What we want is the strain along [0001] under uniaxial stress at which AlGa5N6 (R3) has a uniaxial stress of 2.4 GPa, give or take 0.3 GPa. To find it, we run PBEsol calculations in Quantum ESPRESSO 7.5. The runs available to us cover -1, -0.5, +0.5 and +1 %, and nothing in between.

First we try -1 %, which gives -3.4 GPa. So far the result is too low. We know that more stretching needs more tensile stress. That points us to +0.5 %, which comes out at 1.7 GPa. We moved toward the target but fell short. Continuing in the same direction to +1 % gives 3.4 GPa. That leaves us with no match. The neighbours +0.5 % and +1 % straddle 2.4 GPa without either meeting the tolerance. Closest is +0.5 %, with 1.7 GPa. If we just draw a straight line between their results, it reaches 2.4 GPa around +0.71 %.